We look for the strain along [0001] under uniaxial stress at which CuAgBr2 (R3m) has a volume per atom of 27.069 Å³ (to within 0.004 Å³), using PBE in VASP. Runs can be performed at 0, +0.75, +1.5 and +2.25 %, but not at any intermediate setting.

At 0 %, the first result is 26.982 Å³.

The result so far is too low. Since stretching a crystal usually gives it more volume, we move to +1.5 %, which gives 27.038 Å³.

By a linear estimate the target lies near +2.33 %. The nearest setting we can use is +2.25 %, which gives 27.068 Å³.

That result meets the target of 27.069 Å³ within the tolerance, and we stop after three runs.